### Search among crystals of four elements for a crystal with a set Debye temperature

The question addressed is which of 13 crystals of four elements has a Debye temperature of 172.5 K, within 10.0 K. The Debye temperature is calculated one candidate at a time with PET-OMat-S in UPET.

Values of mean nearest-neighbour distance from earlier calculations are given below for each candidate.

```
candidate,structure,mean nearest-neighbour distance (Å)
In3SbAsP,Imm2,2.68
TiTaPb2O6,Pmm2,2.14
SnSb2Te2Se2,R-3m,2.97
Ti2PdPtGe4,Pm,2.60
CuAg3P4Se4,Pm,2.31
TiVCo4Sn2,P4/mmm,2.61
Ta2NiSnO8,C2/m,1.89
TiTaCoRu,P4mm,2.64
ScFe2RuO6,R3,2.01
Li2AlGaO4,C2/m,1.99
NbRuMo2O10,P4mm,1.81
Sc6TlSnB2,Fm-3m,2.53
MnNi4Pd2Pt,P4mm,2.56
```

In choosing candidates, use is made of earlier results for crystals of four elements, in which a lower Debye temperature was mostly found where the mean nearest-neighbour distance was larger.

A first calculation was made for TiVCo4Sn2, giving 442.3 K. That is too high, so the next candidate should have a larger mean nearest-neighbour distance: SnSb2Te2Se2, with a mean nearest-neighbour distance of 2.97 Å. It gives 175.5 K. The result matches the target, 172.5 K, and this crystal is accepted. The search is completed after two runs.